## Finding a crystal of the required maximum atomic spin moment among crystals of space group Imm2

Which of these 9 crystals of space group Imm2 comes to a maximum atomic spin moment of 0.9 μB within 0.1 μB? Candidates are taken one at a time, with PBEsol calculations in VASP.

The mean nearest-neighbour distance of each candidate is known from earlier calculations:

```
candidate  mean nearest-neighbour distance (Å)
Co2NiCu                                   2.45
CoPdPt                                    2.63
CoNi2Pt2                                  2.45
CoAgIr                                    2.55
SrRu2SnO6                                 2.05
KYCrO3                                    2.07
Co3Ni                                     2.43
HfTi2MoO8                                 1.97
HfTiTaO6                                  2.11
```

For crystals of space group Imm2, earlier data show a larger maximum atomic spin moment mostly accompanying a larger mean nearest-neighbour distance. That trend informs which candidate comes next.

1. The calculation for Co2NiCu, the first candidate, gives 1.6 μB.
2. Since that is too high, HfTiTaO6 is run next for its smaller mean nearest-neighbour distance (2.11 Å). It gives 0.7 μB.
3. Below target, hence a candidate with a larger mean nearest-neighbour distance: Co3Ni, with 2.43 Å, giving 1.6 μB.

Left the search there after three runs. On present results and the search rule, the wanted mean nearest-neighbour distance lies between 2.11 Å and 2.43 Å, but no candidate left untried comes within those bounds. The nearest miss was HfTiTaO6 at 0.7 μB.